Tuning the volume per atom of ZnSiN2 (R3m) by biaxial strain in the (0001) plane

This section determines, by vdW-DF calculations in SIESTA 5.4.2, the biaxial strain in the (0001) plane for which the volume per atom of ZnSiN2 (R3m) is 11.147 Å³, within 0.030 Å³. The setting can take only the values -1.5, -0.75, 0, +0.75 and +1.5 %, and no others are available for calculation.

The initial run is made at -1.5 % and gives 10.900 Å³.

At this stage the result was too low. It is known that stretching a crystal usually gives it more volume. Accordingly, the search moved to 0 %, where the calculated value was 11.162 Å³.

As this is within the tolerance of the target value, no further runs were made. The search required two runs.

By interpolation between the calculated points, the setting for exactly 11.147 Å³ is about -0.086 %.